Using FLEUR at the PBEsol level, I search 9 crystals that contain selenium for a minimum direct gap of 1.858 eV, with a tolerance of 0.060 eV, calculating one candidate at a time. For the crystal structures, I relied on a prior relaxation performed with r2SCAN. I use the known mean atomic mass of the candidates, given below, to guide the search.

| candidate | structure | mean atomic mass (u) |
|---|---|---|
| BeCdSeS | Pmm2 | 58.11 |
| Al3AuAs2Se2 | P-4m2 | 73.21 |
| BiSbSe3 | R3m | 113.53 |
| BaCu2Se2 | I4/mmm | 84.47 |
| HgSe | P3_221 | 139.78 |
| Ba2CdSe2F2 | P-4m2 | 83.29 |
| Sr2CdSe2F2 | P-4m2 | 69.08 |
| Ca2CdSe2F2 | P-4m2 | 55.50 |
| LaAlSe3 | R-3c | 80.56 |

In earlier results for crystals that contain selenium, candidates with a higher mean atomic mass mostly showed a smaller minimum direct gap. I choose the next candidate accordingly.

I start with Al3AuAs2Se2, whose minimum direct gap comes out as 0.473 eV. With the result below the target, I move to BeCdSeS, whose mean atomic mass of 58.11 u is lower. The calculation gives 1.433 eV. The result falls short of the target. I therefore choose Ca2CdSe2F2, whose mean atomic mass is lower at 55.50 u, and obtain 1.863 eV. The value agrees with 1.858 eV within the tolerance, so this crystal is the answer to the search.